What share of N replaced by C puts the mean nearest-neighbour distance of TiN (rock salt) at 2.15 Å? Within 0.01 Å is good enough. We try settings one by one with PET-OMAD-S in UPET. The choices are 0, 25, 50, 75 and 100 %. Those are the only settings we can run.

First run: 0 %. Result: 2.10 Å.

The first run used the extreme setting. Its value came out too low. That leaves one direction. We try 50 % and get 2.12 Å.

The value moved toward the target but stopped short. So we try 75 %, further along. It gives 2.13 Å.

We're closer, but not there yet. Keep going, to 100 %. That gives 2.15 Å.

That is inside the tolerance. We end the search after four runs.